Sought here is the pressure that gives CsRbSr2I6 (P4/mmm) a minimum direct gap of 3.824 eV within 0.005 eV. The values come from PBE in VASP. All crystal structures had been relaxed with PBEsol before these calculations. At settings other than 0, 1, 2 and 4 GPa, no runs can be done.

The search begins at 0 GPa, with a result of 3.771 eV. Too low: that was the outcome of the first run, made at the end of the available range. With the search now confined to one side, 2 GPa is tried next and gives 3.853 eV. A straight line through the last two runs reaches the target at about 1.3 GPa. The nearest available setting, 1 GPa, gives 3.823 eV. This falls within the tolerance, so the search for 3.824 eV ends with three runs.